**Search over strain along [110] under uniaxial stress for the transverse strain of BaO2 (I4/mmm)**

Goal: find the strain along [110] under uniaxial stress at which the transverse strain of BaO2 (I4/mmm) reaches 0.30 %, within 0.04 %. Calculations with HSE06 in VASP 6.6.1. Runs are possible only at -1.5, -0.75, +0.75 and +1.5 %.

The first calculation, at -0.75 %, returns 0.21 %.

As a crystal that is stretched in one direction usually shrinks across it, a value that is too low calls for a step toward -1.5 %. That run gives 0.42 %. The target of 0.30 % is bracketed by the neighbouring settings -1.5 % and -0.75 %, yet both results miss the tolerance. The nearer one is -0.75 %, giving 0.21 %. A straight line between them reaches 0.30 % at about -1.07 %. No available setting meets the target.